Using MACE-MPA-0 calculations in MACE, one crystal at a time, we look among 12 crystals that contain manganese for a longitudinal speed of sound of 3.883 km/s, within 0.100 km/s.

The volume per atom of every candidate is already known from earlier calculations, and the values are collected in the following table.

| candidate | volume per atom (Å³) |
|---|---|
| MnCrTe2 (Imm2) | 23.4 |
| MnCo2Ni2Pt2Ru (P4/mmm) | 13.1 |
| Li3LaMn2 (P6/mmm) | 18.9 |
| MnAgPtPb (F-43m) | 18.6 |
| NdMn6Si6 (P6/mmm) | 13.6 |
| MgMn5Ir2 (Amm2) | 13.5 |
| MnCoIrGe (F-43m) | 13.2 |
| Mn2NiSnO6 (R3) | 11.1 |
| VMn2Al (Heusler) | 12.2 |
| MnSnO3 (R3c) | 12.4 |
| MnSnN2 (C2/m) | 12.0 |
| MnFeNiPt (P4mm) | 13.5 |

Earlier results for crystals that contain manganese show that volume per atom and longitudinal speed of sound mostly move in opposite directions, so that a larger volume per atom tends to go with a smaller value of longitudinal speed of sound. We use this to guide the choice among the candidates.

1. The search opens with MnSnO3, whose longitudinal speed of sound is 6.606 km/s.
2. We are above the target and therefore move to a larger volume per atom. For Li3LaMn2, at 18.9 Å³, we find 3.799 km/s.

This is the crystal we were looking for, and it took two runs to find it.